The task is to find the biaxial strain in the (100) plane at which the volume per atom of MgGeN2 (Pna2_1) reaches 11.93 Å³, within 0.02 Å³. We answer it with LDA calculations in VASP. Calculations are available only at 0, +1, +2 and +3 %, so the answer has to be chosen from among these settings.

The search opens with a run at +2 %, which gives 11.79 Å³. The result up to now is too low. It is known that stretching a crystal usually gives it more volume, so the setting should be changed in that sense, and we therefore try +3 %, obtaining 11.94 Å³. The result agrees with 11.93 Å³ to within the tolerance, and no further runs are needed. By interpolation between the runs, the exact target of 11.93 Å³ corresponds to about +2.93 %.